**A crystal with a chosen volume per atom among crystals that contain selenium**

There are 13 crystals that contain selenium to choose from. We want one with a volume per atom of 18.7 Å³, give or take 0.6 Å³. We calculate one candidate at a time with WC in SIESTA 5.4.2. The table below gives the known mean atomic mass of every candidate.

| candidate | mean atomic mass (u) |
|---|---|
| Si3Se2O4 (C2) | 34 |
| InSe (I4/mcm) | 97 |
| GaCuSeO (R3m) | 57 |
| Zn7Te5SeS (Cm) | 86 |
| Cd7Te5SeS (Cm) | 110 |
| KNi2Se2 (I4/mmm) | 63 |
| AlCuSe2 (I-42d) | 62 |
| Mn2Zn2Te3Se (P3m1) | 88 |
| Zn5PbTe3Se3 (P3m1) | 96 |
| MgPbTeSe (P3m1) | 110 |
| Mg3SeS2 (Cmcm) | 36 |
| SnPbTeSe (P4/mmm) | 133 |
| CdHgTeSe (Pmm2) | 130 |

I used a trend from earlier results for crystals that contain selenium. In these, a higher mean atomic mass mostly comes with a larger volume per atom.

For Zn5PbTe3Se3, the first candidate, we get 28.0 Å³.

This is too high. So we pick a crystal with a lower mean atomic mass: Mg3SeS2, with 36 u. It gives 18.9 Å³.

It meets the target within the tolerance. The search needed two runs to find this crystal.